Which strain along [010] under uniaxial stress gives NiPtSi2 (Pmn2_1) the wanted transverse strain

This search finds the strain along [010] under uniaxial stress that gives NiPtSi2 (Pmn2_1) a transverse strain of -1.1 %, within 0.1 %. Each run is a PET-OMAD-S calculation in UPET. The accessible settings are limited to -3, -1.5, +1.5 and +3 %.

At +1.5 %, the first run yields -0.5 %.

So far the result is too high. Because a crystal that is stretched in one direction usually shrinks across it, the search moves to +3 %. The result there is -1.1 %. The target is reached at +3 % with -1.1 %, after two runs in total.